# Screening of crystals of space group I-42m for a chosen mean nearest-neighbour distance

Among 10 crystals of space group I-42m, one with a mean nearest-neighbour distance of 2.487 Å, within 0.020 Å, was sought by calculating candidates in sequence with SIESTA and WC.

The following table gives the known mean atomic mass for every candidate.

```
candidate   mean atomic mass (u)
Hf2TiNbO8                  52.15
KScRu2O6                   38.22
BeCd3O4                    51.28
SrCaZr2O6                  40.61
Cu2ZnSnSe4                 78.38
NaLaPb2O6                  67.23
NaAg2SbS4                  61.09
NaLaSn2O6                  49.53
NaLaGe2O6                  40.32
MnCu2SnS4                  53.62
```

In earlier results for crystals of space group I-42m, those with a higher mean atomic mass mostly had a larger mean nearest-neighbour distance. I relied on this when choosing the next candidate.

A first calculation for MnCu2SnS4 gave 2.321 Å.

To bring the value up, I chose NaAg2SbS4, whose mean atomic mass is higher at 61.09 u. Its result was 2.487 Å.

The calculation for NaAg2SbS4 gave 2.487 Å, which meets the target of 2.487 Å.